For CdSe (zinc blende), the biaxial strain in the (110) plane is sought at which a mean nearest-neighbour distance of 2.6732 Å is obtained, with a tolerance of 0.0008 Å. All runs were carried out with r2SCAN in VASP. Runs are possible at 0, +0.8, +1.6 and +2.4 % only, and no other settings were considered.

Starting at 0 %, the calculation yields 2.6579 Å. It is known that stretching a crystal usually moves its atoms apart. With the value so far too low, +1.6 % was therefore calculated next, giving 2.6681 Å. A straight line through the last two results reaches the target at about +2.40 %. The nearest available setting, +2.4 %, gives 2.6736 Å. At +2.4 %, the value of 2.6736 Å meets the target of 2.6732 Å, after three runs in total.